Which pressure gives SrTi2PbO6 (I-42m) a density of 7.048 g/cm³? We accept results within 0.030 g/cm³. The calculations use VASP 6.6.1 with PBEsol. We can only run the calculation at 0, 4, 8, 12 and 16 GPa. No other settings are available.

Our first calculation is at 0 GPa. It yields 6.770 g/cm³.

With the value too low, and knowing that pressure raises the density, we choose 8 GPa. This run gives 7.044 g/cm³. The value matches 7.048 g/cm³ within the tolerance, and no further run is needed.